This section finds the biaxial strain in the (0001) plane that gives GaInTeSe (P-3m1) a mean nearest-neighbour distance of 2.6464 Å. The tolerance is 0.0010 Å. MACE-MPA-0+D3(BJ) calculations in MACE are used. The choice of setting is limited to -1, 0, +1 and +2 %.

We start at 0 %. The result is 2.6315 Å. The value so far is too low. Since stretching a crystal usually moves its atoms apart, the next setting is +1 %. It gives 2.6387 Å. Drawing a straight line through the last two results gives about +2.1 %. At +2 %, the nearest setting, the result is 2.6461 Å. The result meets the target of 2.6464 Å within the tolerance. The search ends after three runs.